## Lead-doped crystals selected by their maximum gap near the Fermi level

We ask which of 15 lead-doped crystals has a maximum gap near the Fermi level of 1.21 eV, within 0.10 eV. The maximum gap near the Fermi level is calculated with r2SCAN in VASP, one candidate at a time.

For each candidate, the table below lists the distance to the site's neighbours obtained in earlier calculations.

| candidate | crystal structure | defect | mean distance to neighbours (Å) |
|---|---|---|---|
| AlGa2As2N | I-4m2 | Pb-doped, cell of 30 atoms | 2.498 |
| ZrO2 | P4_2/nmc | Pb-doped, cell of 24 atoms | 2.106 |
| AlGa2In3P6 | P3m1 | Pb-doped, cell of 36 atoms | 2.713 |
| Ga3AlN4 | P-43m | Pb-doped, cell of 32 atoms | 2.252 |
| Na2TaO3 | C2/m | Pb-doped, cell of 36 atoms | 2.481 |
| AlInSbP | P3m1 | Pb-doped, cell of 36 atoms | 2.824 |
| Y2AlGaN4 | P2/m | Pb-doped, cell of 32 atoms | 2.391 |
| SnS | Pnma | Pb-doped, cell of 32 atoms | 2.769 |
| AlGa4As5 | I-4 | Pb-doped, cell of 40 atoms | 2.732 |
| Sr2HfSnO6 | I4/m | Pb-doped, cell of 40 atoms | 2.132 |
| AlGa4AsP4 | R3m | Pb-doped, cell of 30 atoms | 2.672 |
| InAlSb2 | R3m | Pb-doped, cell of 28 atoms | 2.997 |
| AlCuTe2 | I-42d | Pb-doped, cell of 32 atoms | 2.968 |
| LaCrO3 | R-3c | Pb-doped, cell of 40 atoms | 2.727 |
| Si | diamond | Pb-doped, cell of 54 atoms | 2.560 |

Earlier results for lead-doped crystals show that those with a larger distance to the site's neighbours mostly have a smaller maximum gap near the Fermi level. This trend guides the choice among the candidates. The search starts with Pb-doped AlInSbP, whose maximum gap near the Fermi level is found to be 0.31 eV. As the value is too low, the next candidate should have a smaller distance to the site's neighbours. For Pb-doped Si, with 2.560 Å, the calculation gives 0.69 eV. A linear estimate from the last two results suggests a distance to the site's neighbours near 2.199 Å. The closest remaining candidate is Pb-doped Ga3AlN4, with 2.252 Å, which yields 1.42 eV. The last two results, joined by a straight line, point to a distance to the site's neighbours of about 2.341 Å. We take Pb-doped Y2AlGaN4, whose distance to the site's neighbours of 2.391 Å is closest, and obtain 1.40 eV. Being above the target, this result leads us to Pb-doped Na2TaO3, which has a larger distance to the site's neighbours of 2.481 Å. The calculation returns 1.28 eV. Since this result falls within the tolerance, this is the crystal that was sought, found after five runs.